### Share of Co replaced by Ir and the volume per atom of TiCoSb (half-Heusler)

The task is to find the share of Co replaced by Ir that brings the volume per atom of TiCoSb (half-Heusler) to 19.050 Å³. A deviation of up to 0.100 Å³ is accepted. We use PET-OMat-S in UPET 0.3.1. The calculations can be done at 0, 25, 50, 75 and 100 % only.

The first run, at 25 %, gives 17.760 Å³. This is too low. One run does not show which way to go. So a second run is made at 50 %. It gives 18.412 Å³.

The last two runs suggest, on a straight line, about 74 %. So the next run is at 75 %, the nearest setting. It gives 19.041 Å³. The result lies within the tolerance. No further runs are needed.